The pressure giving BaTiO3 (Amm2) a lattice parameter a of 3.983 Å (within 0.002 Å) is sought. Each run uses MACE-MPA-0 in MACE. Runs are available only at 0, 2.5, 5 and 10 GPa.

Run 1, at 0 GPa: 3.990 Å.

The result is too high, and pressure usually shortens the lattice parameters. That points to 5 GPa, which was run next and gives 3.978 Å.

Estimate by straight line: 2.9 GPa. Next run at 2.5 GPa: 3.986 Å.

Result: no setting qualifies. Closest is 2.5 GPa with 3.986 Å. The target of 3.983 Å lies between the values for 2.5 GPa and 5 GPa, two neighbouring settings, and interpolating linearly between them places it at about 3.4 GPa.